Objective: a density of 13.234 g/cm³ ± 0.009 g/cm³ for Hf4WC5 (R-3m), reached by adjusting the strain along [0001] under uniaxial stress. Method: PET-MAD-S 1.6, run in UPET 0.3.1. Only 0, +0.8, +1.6 and +2.4 % are available as settings for the runs.

The initial calculation is made at 0 % and returns 13.294 g/cm³. Status: the value is too high. It is known that stretching a crystal usually lowers its density. Setting +0.8 % lies on the side this indicates, and its result is 13.238 g/cm³. That meets the target of 13.234 g/cm³ within the set tolerance, so no further runs are needed.